At which biaxial strain in its plane does the film height of NbS2 (single layer) reach 3.054 Å, within 0.005 Å? Calculations with GFN1-xTB in tblite answer this. The settings available for runs are 0, +1.5, +3 and +6 %, and no others.

The first run, at 0 %, gives 3.106 Å. The first run sat at the edge of the available settings. Its value came out too high. All remaining candidates lie on one side, and +1.5 % is next. It yields 3.079 Å. Drawing a straight line through the last two results gives about +2.9 %. The nearest setting we can use is +3 %. There the value is 3.054 Å. This falls within the tolerance of the target value, 3.054 Å. The search ends after three runs.